I looked for a crystal among 8 crystals that contain indium with a minimum optical phonon frequency of 77.7 cm⁻¹, give or take 3.0 cm⁻¹. Each candidate was calculated in turn with rev-vdW-DF2 in CP2K 2026.2. The bulk modulus of each candidate is already known from earlier calculations, and I list it in the table below.

| candidate | structure | bulk modulus (GPa) |
|---|---|---|
| YAl2InN4 | P-42m | 147.3 |
| ScInN2 | R-3m | 184.9 |
| In2TeSe | R3m | 24.5 |
| In2BP3 | I-4m2 | 78.0 |
| InN | wurtzite | 123.4 |
| InIr3 | Cu3Au type | 258.4 |
| ScInN2 | P3m1 | 132.5 |
| InBSbN | P3m1 | 83.1 |

Earlier results for crystals that contain indium show that those with a higher bulk modulus mostly have a higher minimum optical phonon frequency. I used this to guide the choice.

The first candidate is ScInN2 (P3m1), and its minimum optical phonon frequency comes out as 117.2 cm⁻¹. Too high. I moved to In2BP3, whose bulk modulus is lower at 78.0 GPa, and got 49.6 cm⁻¹. Drawing a straight line through the last two results points to a bulk modulus near 100.7 GPa. I ran InBSbN, with 83.1 GPa, and got 64.4 cm⁻¹. Since the result is below the target, I picked InN, with a higher bulk modulus of 123.4 GPa. Its result is 79.6 cm⁻¹. That matches the target of 77.7 cm⁻¹ within the tolerance, so this crystal is the one, found after four runs.